Locating a chosen formation energy among crystals that contain boron

The task is to find, among 9 crystals that contain boron, one whose formation energy is -0.261 eV/atom within 0.040 eV/atom. Candidates are calculated one by one with PBEsol, using Quantum ESPRESSO 7.5.

The table below lists the mean atomic mass of each candidate, which is already known.

| candidate | mean atomic mass (u) |
|---|---|
| ScInB4N6 (P3m1) | 24 |
| B3Sb2P (I-4m2) | 51 |
| FeCo2NiB2 (Cm) | 42 |
| NaLiB2F8 (Amm2) | 17 |
| Al2BP3 (C222_1) | 26 |
| LiCuSi2B2 (P-3m1) | 25 |
| Ga2BAs3 (P3m1) | 63 |
| GaB3N4 (P-43m) | 20 |
| AlBBiAs (R3m) | 80 |

In the search that follows, one guide is the trend seen earlier for crystals that contain boron: where the mean atomic mass is higher, the formation energy is mostly higher as well.

The first candidate is Ga2BAs3, whose formation energy comes out at -0.036 eV/atom. Since the value exceeds the target, the search moves to B3Sb2P, whose mean atomic mass of 51 u is lower. Its result is 0.211 eV/atom. Here the rule of thumb fails, as the value for B3Sb2P has moved away from the target. Other factors besides the mean atomic mass must play a part, and further candidates are needed. With the last value too high, FeCo2NiB2 is taken next, as its mean atomic mass (42 u) is lower. The calculation yields -0.287 eV/atom. That matches the target of -0.261 eV/atom within the tolerance, so this is the crystal that was looked for.